### The density of Cs2MnFeS4 (Imm2) as a function of the biaxial strain in the (001) plane

For Cs2MnFeS4 (Imm2), we look for the biaxial strain in the (001) plane that brings the density to 3.602 g/cm³, allowing a tolerance of 0.010 g/cm³. Each run is a PET-OMat-S calculation in UPET. Keep in mind that runs are possible at -3, -2, -1 and 0 % and at no other settings.

We start with -3 % and obtain 3.738 g/cm³. The result is too high. Physics helps with the next choice here: stretching a crystal usually lowers its density. Following this, we move to -1 %, which gives 3.606 g/cm³. This value is close enough to the target, so the search is finished.